**Density of Si3Ge3N8 (R3) as a function of biaxial strain in the (0001) plane**

The search determines the biaxial strain in the (0001) plane at which the density of Si3Ge3N8 (R3) reaches 4.44 g/cm³ to within 0.01 g/cm³, using PET-OMat-S calculations in UPET. Results are available solely for 0, +0.75, +1.5 and +2.25 %.

The search starts at +1.5 %, with 4.50 g/cm³. The value so far is too high. Since stretching a crystal usually lowers its density, the next run uses +2.25 %, which gives 4.44 g/cm³. This meets the target within the tolerance and concludes the search.